The search covers 9 crystals that contain carbon for a transverse speed of sound of 4.3 km/s, within 0.1 km/s. Each candidate is run separately with PET-OMAD-S in UPET. Each candidate's volume per atom, taken from earlier calculations:

```
candidate  structure  volume per atom (Å³)
Sn9C              Cm                 29.94
Nb4CN3        P4/mmm                 10.63
Hf2NbCN2        Imm2                 11.34
Ta6AlSnC4      P-6m2                 13.45
TaMoC2          Imm2                 10.72
SiC             R-3m                 10.86
HfV2SiC4        P3m1                 11.85
Ta6AlGeC4      P-6m2                 12.99
Ti2MoCN2      I4/mmm                  9.65
```

The choice is guided by earlier results for crystals that contain carbon: a larger volume per atom has mostly come with a lower transverse speed of sound.

Starting with Ta6AlGeC4, the calculated transverse speed of sound is 2.9 km/s. Since the result falls short of the target, the next candidate is chosen with a smaller volume per atom. This is Ti2MoCN2, with a volume per atom of 9.65 Å³, and its calculation yields 4.8 km/s. The linear estimate from the last two results is a volume per atom of about 10.53 Å³. The closest remaining candidate is Nb4CN3, at 10.63 Å³: 4.3 km/s. This crystal fits the target, so the search stops here.